### Biaxial strain in the (100) plane as a handle on the band gap of BaSrTi2O6 (Pm)

Using rVV10 in VASP, we vary the biaxial strain in the (100) plane for BaSrTi2O6 (Pm) until its band gap comes to 1.906 eV, within 0.020 eV. Structure relaxation had been done separately, with PBEsol. Keep in mind that runs can be done only at 0, +0.8, +1.6 and +2.4 %.

The search begins with a run at 0 %, which gives 1.957 eV. Starting from an extreme setting gave a value that is too high. That leaves settings on one side only, and the next run, with +0.8 %, gives 1.869 eV. Neither 0 % nor +0.8 % gives a result within the tolerance, although the target of 1.906 eV lies between them and no setting lies between the two. Of these, +0.8 % is closest, with 1.869 eV. Drawing a straight line between the two results, the target would be reached at about +0.46 %.